Among 13 crystals that contain iodine, one with a band gap of 2.2 eV (tolerance 0.1 eV) is sought. Candidates are calculated one after the other with optB88-vdW in SIESTA.

For each candidate, the mean nearest-neighbour distance is already known from previous calculations. The values are:

| candidate | structure | mean nearest-neighbour distance (Å) |
|---|---|---|
| MoPI | P-6m2 | 2.62 |
| YCI | C2/m | 2.27 |
| AuTe2I | Pmma | 2.91 |
| Cd2AsI | R3m | 2.69 |
| AuTeI | P2_1/c | 2.76 |
| Bi2Te2ICl | P3m1 | 3.10 |
| BaI2 | R-3m | 3.47 |
| PbICl | Pnma | 3.13 |
| AuP2I | Pmma | 2.52 |
| Sb2Te2ICl | P3m1 | 3.05 |
| CsGeI2Br | Pmm2 | 3.02 |
| LuScI2O2 | P4mm | 2.53 |
| RbPbI2Br | Pmmm | 3.30 |

For crystals that contain iodine, previous results indicate that the band gap is mostly larger where the mean nearest-neighbour distance is larger. This trend is used to choose candidates.

For AuTe2I, the first crystal calculated, the result is 0.0 eV. The result lies below the target. We therefore move to a larger mean nearest-neighbour distance and calculate RbPbI2Br (3.30 Å), which yields 2.1 eV. This crystal is the one sought, and the search ends with two runs in total.